Selecting one of the crystals of space group Pmm2 by its band gap

This experiment searches 12 crystals of space group Pmm2 for a band gap of 1.241 eV, allowing 0.080 eV either way. Each candidate is calculated separately with PBE+D3(BJ), using Quantum ESPRESSO. The table below summarises the formation energy for each candidate, taken from earlier calculations.

```
candidate   formation energy (eV/atom)
InB3P2N2                          0.26
Al2Ga3B3N8                       -0.50
CdHg3I8                          -0.63
CdHgI2Br2                        -0.75
GeSn2C                            0.58
B4SbN3                            0.13
MgZnI2Br2                        -1.19
InB3AsN3                          0.13
LaSbI2N2                         -0.50
MgSn3O4                          -1.53
CdHg3Br8                         -0.72
AlB7N8                           -1.01
```

Earlier results for crystals of space group Pmm2 show that those with a higher formation energy mostly have a smaller band gap. This guides the choice of the next candidate.

We start with InB3P2N2. Its band gap comes out as 0.000 eV. The result lies below the target, which points to a lower formation energy. The next candidate is CdHg3I8, with -0.63 eV/atom, and it gives 1.194 eV. This crystal is the one that was looked for, so the search ends here.